**Which of the crystals of space group P3m1 has the wanted effective hole mass**

We look for a crystal among 11 crystals of space group P3m1 with an effective hole mass of 0.24 mₑ. A deviation of up to 0.04 mₑ is accepted. Each candidate is calculated separately with VASP 6.6.1 at the r2SCAN level. All calculations start from structures relaxed with PBEsol.

The minimum direct gap of every candidate is already known from earlier calculations. Here they are.

| candidate | minimum direct gap (eV) |
|---|---|
| YScN2 | 2.26 |
| In3BN4 | 0.44 |
| La2AsN | 1.49 |
| LaSc3O6 | 4.03 |
| YScO3 | 4.57 |
| LaScSe3 | 1.83 |
| LaLuO3 | 4.90 |
| InBN2 | 1.12 |
| In2TlP3 | 0.31 |
| Mg8SeS7 | 3.45 |
| Zn3CdTe4 | 1.52 |

We pick candidates using earlier results for crystals of space group P3m1. In that group, minimum direct gaps and effective hole masses mostly rise together.

First up is LaSc3O6, with an effective hole mass of 1.58 mₑ.

The result is above the target. The next candidate should have a smaller minimum direct gap. We take In2TlP3, whose minimum direct gap is 0.31 eV, and get 0.07 mₑ.

Drawing a straight line through the last two results gives a minimum direct gap of about 0.73 eV. We pick In3BN4, whose minimum direct gap of 0.44 eV is closest. It gives 0.19 mₑ.

This is too low. So we pick a crystal with a larger minimum direct gap: InBN2, at 1.12 eV. It gives 0.44 mₑ.

After four runs, the search ends without a match. The results point to a minimum direct gap between 0.44 eV and 1.12 eV for the wanted crystal. No candidate left to try has a minimum direct gap in that window. The nearest value came from In3BN4, with 0.19 mₑ.